This record addresses the following question: which of 10 sheets that contain chromium has a maximum atomic spin moment of 3.3 μB, within 0.1 μB? The maximum atomic spin moment is calculated for one candidate at a time with PBE in SIESTA 5.4.2. Values of mean nearest-neighbour distance from earlier calculations are available for all candidates and are shown here.

| candidate | mean nearest-neighbour distance (Å) |
|---|---|
| VCrCl6 | 2.3667 |
| CrCoS2Br2 | 2.3536 |
| CrFeBr6 | 2.5352 |
| CrI2 | 2.7740 |
| Cr3CoS4Br4 | 2.3823 |
| CrFeO4 | 1.9018 |
| NbCrS4 | 2.4078 |
| CrSeS | 2.4026 |
| CrClO | 2.1032 |
| CrCo3S4Br4 | 2.3290 |

The search draws on a tendency seen in earlier results for sheets that contain chromium, where those with a larger mean nearest-neighbour distance mostly also have a larger maximum atomic spin moment.

1. For CrSeS, the first crystal calculated, the maximum atomic spin moment is 2.6 μB.
2. This result is too low. A crystal with a larger mean nearest-neighbour distance is therefore next. This is CrI2, with a mean nearest-neighbour distance of 2.7740 Å. It gives 4.1 μB.
3. A straight line through the last two results puts the target at a mean nearest-neighbour distance of about 2.5759 Å. Of the remaining candidates, CrFeBr6 comes nearest (2.5352 Å) and gives 3.8 μB.
4. To bring the result down, a crystal with a smaller mean nearest-neighbour distance is chosen, namely NbCrS4 at 2.4078 Å, and it yields 2.6 μB.

After four runs, the search is complete and has not found the wanted crystal. The interval from 2.4078 Å to 2.5352 Å is where its mean nearest-neighbour distance is expected to lie, judging by the results so far and the search rule, yet no remaining candidate falls inside it. The value closest to the aim of 3.3 μB was 3.8 μB, obtained for CrFeBr6.